We seek the strain along [0001] under uniaxial stress at which ZrTe (WC type) has a uniaxial stress of -1.70 GPa (tolerance 0.30 GPa). The uniaxial stress is calculated with r2SCAN+SOC, using the unnamed plane-wave code. Restrict the search to -2.4, -1.2, +1.2 and +2.4 %, since these are the only settings at which runs can be carried out.

At +1.2 % the result is 1.53 GPa. The current result is too high. Given that more stretching needs more tensile stress, -1.2 % is the sensible next choice, and it yields -1.63 GPa. This falls within the tolerance, which ends the search.